Our target is a volume per atom of 11.30 Å³, within 0.70 Å³, among 8 crystals of space group P6/mmm. Candidates are calculated one at a time with GFN1-xTB in tblite 0.8.0. The mean atomic mass is already known for every candidate and is listed below.

| candidate | mean atomic mass (u) |
|---|---|
| LiHgC12 | 25.1 |
| LiZnC12 | 15.5 |
| LiCdC12 | 18.8 |
| LiHgSi12 | 38.9 |
| WS3 | 70.0 |
| LiC6 | 11.3 |
| NaC12 | 12.9 |
| ZnC6 | 19.6 |

For crystals of space group P6/mmm, earlier results indicate that the volume per atom is mostly larger where the mean atomic mass is higher. We rely on this when choosing candidates.

First in line is LiHgSi12. Its volume per atom is 31.68 Å³. Since the value is too high, the next candidate should have a lower mean atomic mass. We chose LiC6, with 11.3 u, and found 8.52 Å³. From a linear estimate based on the last two results, the target corresponds to a mean atomic mass near 14.6 u. The closest remaining candidate is LiZnC12 (15.5 u), which yields 11.39 Å³. This is close enough to 11.30 Å³ to satisfy the tolerance, and we take this crystal as the result.